We look for the biaxial strain in the (001) plane at which TiTaSi2Ge2 (F222) has an in-plane stress of -2.5 GPa. A deviation of up to 0.5 GPa is accepted. Each run is an LDA calculation with VASP. The list of possible settings is fixed: -1.6, -0.8, +0.8 and +1.6 %. Runs at other settings are not possible.

The search begins at +1.6 %, with a result of 4.7 GPa. The search stands at a value that is too high. It is known that more stretching needs more tensile stress. Following that, the next setting is -0.8 %. It gives -2.8 GPa.

This matches -2.5 GPa within the tolerance. No further runs are needed. If exactly -2.5 GPa is needed, interpolation points to about -0.704 %.